For WO2 (rutile), we search for the thickness of a film with (100) faces that brings the density of states near the Fermi level to 0.309 states/eV per atom, within 0.010 states/eV per atom. Each run uses r2SCAN in the unnamed plane-wave code. The available runs use 5, 7.5, 10 and 12.5 Å, and nothing lies in between.

At 5 Å, the first calculation yields 0.487 states/eV per atom. The search starts at the end of the available range, but the value there is too high. As a result, every remaining candidate lies on one side, and 10 Å comes next. It yields 0.305 states/eV per atom. That is close enough to the target of 0.309 states/eV per atom, and the search ends here.